The task is to find the biaxial strain in the (001) plane at which SnTe (rock salt) has a volume per atom of 30.45 Å³. A deviation of 0.20 Å³ is allowed. Each run is a calculation with r2SCAN, done in VASP. A calculation is possible at -3, -1.5, 0, +1.5 and +3 %, but at no other setting.

At 0 %, the first calculation gives 32.32 Å³. We have a value that is too high. It is known that stretching a crystal usually gives it more volume. This points to -3 % as the next setting. That run gives 30.43 Å³. That is within the tolerance, and no further run is needed. The exact target of 30.45 Å³ would lie at about -2.97 %, by interpolation between the runs.